## Finding the biaxial strain in the (001) plane that gives GaN (zinc blende) a chosen volume per atom

The aim here is to find the biaxial strain in the (001) plane at which the volume per atom of GaN (zinc blende) reaches 11.998 Å³, to within 0.020 Å³. This was done with calculations using optB88-vdW in SIESTA 5.4.2. In practice, runs were possible at the following settings and no others: 0, +1, +2 and +3 %.

Starting at 0 % gives a value of 11.873 Å³.

It is known that stretching a crystal usually gives it more volume. As the result up to this point was too low, this pointed towards +1 %, which gave 11.985 Å³.

This is within the tolerance, so the search ended here.